## The pressure at which BiSbO4 (P-4m2) attains a chosen lattice parameter c

We next determine the pressure that gives BiSbO4 (P-4m2) a lattice parameter c of 5.58 Å, within 0.02 Å, through a series of PBEsol calculations in Quantum ESPRESSO 7.5. Runs are available at 0, 5, 10 and 15 GPa and at no other settings.

Beginning at 0 GPa, we find 5.71 Å. The value so far is too high. Since pressure usually shortens the lattice parameters, the next run moved to 5 GPa, which gave 5.61 Å. Since the previous step had not gone far enough, we moved further in the same direction, to 10 GPa, which gives 5.53 Å. No available setting meets the tolerance. The target of 5.58 Å lies between the results for the neighbouring settings 5 GPa and 10 GPa, but neither is close enough. The nearer of the two is 5 GPa, at 5.61 Å, and a straight line between the two results reaches the target at about 6.9 GPa.